# Looking among crystals that contain gallium for a given bulk modulus

I look among 11 crystals that contain gallium for one with a bulk modulus of 145.1 GPa, to within 3.0 GPa. Each candidate is calculated in turn with PBEsol in the unnamed plane-wave code. For each candidate the mean nearest-neighbour distance is already known from earlier calculations, as follows.

```
candidate       structure  mean nearest-neighbour distance (Å)
HfZn3Al2Ga           C2/m                                2.752
Sc2GaC2            I4/mmm                                2.033
Ga4In4BiSb3As4        R3m                                2.553
Ga3AlAs4            P-4m2                                2.452
Sc2GaIn2N5           C2/m                                2.196
Ga7As3P4               R3                                2.375
AlGa10InAs2P10         P1                                2.317
Ga5SbAs4             Imm2                                2.466
GaIn3N4              P3m1                                2.072
GaIn3N4               R3m                                2.073
AlGa2Ag3S6           P31m                                2.406
```

Earlier results for crystals that contain gallium show that those with a larger mean nearest-neighbour distance mostly have a lower bulk modulus. I use this to choose the next candidate.

The first crystal I calculate is AlGa2Ag3S6, with a bulk modulus of 83.6 GPa.

That is below the target. I move to a smaller mean nearest-neighbour distance and take GaIn3N4 (R3m) (2.073 Å), which gives 143.6 GPa.

This crystal meets the target of 145.1 GPa, and the search is over.